## Searching among crystals of space group P3_121 for a target band gap

In this section I try to find which of 8 crystals of space group P3_121 has a band gap of 5.67 eV to within 0.20 eV, calculating the band gap of one candidate after another with PBEsol in ABINIT.

The volume per atom of each candidate is already known from earlier calculations and is listed in the table below.

```
candidate  volume per atom (Å³)
TiO2                      19.74
S                         24.70
SnO2                      16.60
Te                        31.86
Se                        23.97
SiO2                      12.83
GeO2                      13.61
CO2                        7.13
```

Previous results for crystals of space group P3_121 reveal a tendency for a larger volume per atom to accompany a smaller band gap, and the candidates were chosen with this in mind. The first calculation was done for CO2, and the result is 6.15 eV. As this is too high, a crystal with a larger volume per atom was needed, so SiO2 (volume per atom of 12.83 Å³) came next and gave 5.78 eV. This value is sufficiently close to the target, so this crystal is the one the search was aiming for.